Question: which of 9 crystals that contain molybdenum has a Young's modulus of 319.05 GPa, within 10.00 GPa? The Young's modulus is calculated for one candidate at a time with PET-OMat-S in UPET. Earlier calculations give the formation energy for every candidate, as listed below.

```
candidate     structure  formation energy (eV/atom)
Ta2Nb2MoC5         Imm2                       −0.44
CoRhMo6            Pm-3                        0.02
Mo3GeSnC3          P3m1                        0.55
Ti3Mo2C2N3          R3m                       −0.88
Hf5WMo2N8            Pm                       −1.20
Ti2Mo2CN          I-4m2                       −0.62
Co3Mo3Si2Ge2         Pm                       −0.19
Pd2RuMo3Si3        P3m1                        0.06
Ta2MoSi5Ge           Cm                       −0.37
```

Earlier results for crystals that contain molybdenum show that those with a higher formation energy mostly have a lower Young's modulus. This guides the choice of candidates.

Run 1: CoRhMo6, with 233.84 GPa. The value is below target. A lower formation energy should help, so Ta2MoSi5Ge (formation energy −0.37 eV/atom) was run next and gives 312.59 GPa. The crystal meets the requirement, so no further candidates are checked. Total: two runs.